Crystals of four elements: screening by Debye temperature

Target Debye temperature: 692.78 K, within 30.00 K. Candidates: 12 crystals of four elements. Calculated one by one, PET-MAD-S 1.6+D3(BJ), UPET 0.3.1.

Earlier calculations give the mean nearest-neighbour distance of each candidate. They are listed below.

```
candidate     structure  mean nearest-neighbour distance (Å)
AlIn3Sb2P2           C2                               2.5513
BaSr7Zn4S12          Pm                               2.5560
Sc4AlIn3N8           Cm                               2.1962
Zn2Cd3Te3S2         R3m                               2.5591
Sc2Al2GaN5         R-3m                               2.1037
Zn2Cd3Se2S3         R3m                               2.4509
Be2Cd2SeS3         Pmm2                               2.2951
Hf3SiGe2N8           Pm                               1.8632
Bi2Sb2Te3Se3         Pm                               2.9333
Al6SbAs4P          C222                               2.4387
Ga3In2SbAs4       I-4m2                               2.5323
ScAl3B2N6            P1                               1.7030
```

Earlier results on crystals of four elements: as the mean nearest-neighbour distance rises, the Debye temperature mostly falls. A larger mean nearest-neighbour distance usually means a lower Debye temperature. This guides which candidate to try.

1. Started with ScAl3B2N6. Got 975.45 K.
2. The value is too high. With a larger mean nearest-neighbour distance of 2.1037 Å, Sc2Al2GaN5 is next and gives 915.46 K.
3. Over target, so larger mean nearest-neighbour distance next. Candidate Be2Cd2SeS3, mean nearest-neighbour distance 2.2951 Å. Result: 314.20 K.
4. From the last two results, a straight line points to a mean nearest-neighbour distance of about 2.1746 Å. Ran Sc4AlIn3N8 (2.1962 Å): 700.04 K.

The crystal we looked for is found. The search ends.